We look for a crystal among 9 crystals that contain phosphorus whose entropy at 298 K is 42.57 J/(K·mol of atoms), to within 0.50 J/(K·mol of atoms). Candidates are calculated one by one with PBEsol in Quantum ESPRESSO. The mean atomic mass of each candidate is already known and is listed below.

```
candidate  structure  mean atomic mass (u)
La4PTe3        Pm-3m                 121.2
AlInP2         P-4m2                  50.9
BaSrLi2P2       Imm2                  50.1
BaLiP       P6_3/mmc                  58.4
Y2SbP         P4/mmm                  82.6
LaScP2        P4/mmm                  61.5
CuPN2          I-42d                  30.6
Y2PS          P4/mmm                  60.2
NbP          WC type                  61.9
```

The choice is guided by what earlier results show for crystals that contain phosphorus: where the mean atomic mass is higher, the entropy at 298 K is mostly higher as well.

First we calculate BaSrLi2P2, which gives 31.16 J/(K·mol of atoms).

The value lies below the target. The next candidate, NbP, has a higher mean atomic mass of 61.9 u and yields 21.45 J/(K·mol of atoms).

Contrary to the rule of thumb, NbP takes us further from the target. The mean atomic mass clearly does not decide everything, and we carry on. Since the value falls short of the target, La4PTe3 was taken next because of its higher mean atomic mass of 121.2 u. The result is 42.31 J/(K·mol of atoms).

This is the crystal we were looking for, and the search ends here.